The question is this. At which share of Si replaced by Al does the density of RuWSi (P-62m) reach 12.2 g/cm³, within 0.1 g/cm³? Calculations with PBE in Quantum ESPRESSO will answer it. The choice of setting is limited. A run can be made at 0, 33.3, 66.7 and 100 % only.

We begin at 33.3 %. The result is 11.9 g/cm³.

The value is too low, but one run gives no direction. A further run at 66.7 % is needed. It yields 11.6 g/cm³.

The direction was wrong. We reverse and try 0 %, which yields 12.2 g/cm³.

The result is close enough to 12.2 g/cm³. The search is complete after three runs.

The table gives every run from the steps above. Rows follow the order of calculation.

```json
[
  {"share replaced (%)": 33.3, "density (g/cm³)": 11.9},
  {"share replaced (%)": 66.7, "density (g/cm³)": 11.6},
  {"share replaced (%)": 0, "density (g/cm³)": 12.2}
]
```